Which of 12 crystals of space group I4_1/a has a density of 7.8 g/cm³, to within 0.3 g/cm³? The density is calculated with PBEsol in GPAW 26.7.0, one candidate at a time. The table lists the candidates together with their mean atomic masses, which are already known.

| candidate | mean atomic mass (u) |
|---|---|
| In4Ag | 113 |
| CaAu2O4 | 71 |
| In4Cu | 105 |
| SnSiO4 | 35 |
| KClO4 | 23 |
| KIO4 | 38 |
| ZrHfS4 | 66 |
| CaWO4 | 48 |
| KBrO4 | 30 |
| CaMoS4 | 44 |
| In4Au | 131 |
| LiAlH4 | 6 |

Previous results for crystals of space group I4_1/a suggest that a higher mean atomic mass generally accompanies a higher density. The choice of candidate is guided by this.

Starting with LiAlH4, the calculation gives 1.2 g/cm³. That is too low, so we turn to a crystal with a higher mean atomic mass: In4Cu, whose mean atomic mass is 105 u. It gives 7.8 g/cm³. This crystal is therefore the one we wanted, found after two runs.